Among 14 films that contain arsenic, which one has a minimum direct gap of 0.310 eV to within 0.060 eV? I find out by calculating candidates one by one with PBE, in CP2K. The following table collects the mean nearest-neighbour distances of the candidates, taken from earlier calculations.

| candidate | crystal structure | film | mean nearest-neighbour distance (Å) |
|---|---|---|---|
| GaInAs2(11-20) | R3m | 8.3 Å | 2.53 |
| Al3AsP2(100) | – | 8 Å, As at the surface | 2.36 |
| GaInAsP(11-20) | P3m1 | 8.1 Å | 2.46 |
| AlGaAsN(11-20) | P3m1 | 3.5 Å | 1.98 |
| BAs(110) | zinc blende | 13.5 Å | 2.06 |
| Ba3Zn6As4P2(101) | – | 12 Å, P at the surface | 2.64 |
| Ga5In3As2N10(11-20) | – | 8 Å, As at the surface | 1.97 |
| AlGa2AsPN(010) | – | 7 Å, As at the surface | 2.06 |
| ZnSnAsP(11-20) | R3m | 8.3 Å | 2.48 |
| AlAs(110) | zinc blende | 6.1 Å | 2.47 |
| In3SbAsP(010) | Imm2 | 8.9 Å | 2.66 |
| Ga3As2P(010) | Imm2 | 11.8 Å | 2.42 |
| Cd2AsCl(11-20) | P3m1 | 9.0 Å | 2.60 |
| KSn2AsBr2(11-20) | P-6m2 | 6.3 Å | 2.98 |

Among films that contain arsenic, a larger mean nearest-neighbour distance has mostly gone with a smaller minimum direct gap in earlier results. I let this guide which candidate to try.

I start with ZnSnAsP(11-20) and obtain 0.391 eV. That is too high, so I turn to a crystal with a larger mean nearest-neighbour distance: GaInAs2(11-20), whose mean nearest-neighbour distance is 2.53 Å. It gives 0.918 eV. With GaInAs2(11-20) the value moved the wrong way, which shows that mean nearest-neighbour distance is not the only factor. I carry on. Since the result lies above the target, I choose a candidate with a larger mean nearest-neighbour distance. It is KSn2AsBr2(11-20) (2.98 Å), and the result is 0.342 eV. With this result the crystal matches the target, and I stop.